# Effect of pressure on the mean nearest-neighbour distance of AlSb (zinc blende)

The question is at which pressure the mean nearest-neighbour distance of AlSb (zinc blende) reaches 2.61 Å, within 0.01 Å. We answer it with PBEsol+D3 calculations in SIESTA 5.4.2. Only the settings 0, 2, 4 and 6 GPa can be used here, so any value in between has to be judged from these runs.

A first calculation at 0 GPa returns 2.67 Å.

The current value is too high, and pressure usually brings the atoms closer together. This points to 4 GPa as the next setting. The run gives 2.61 Å. This falls inside the tolerance, so no further runs are needed. In total the search took two runs.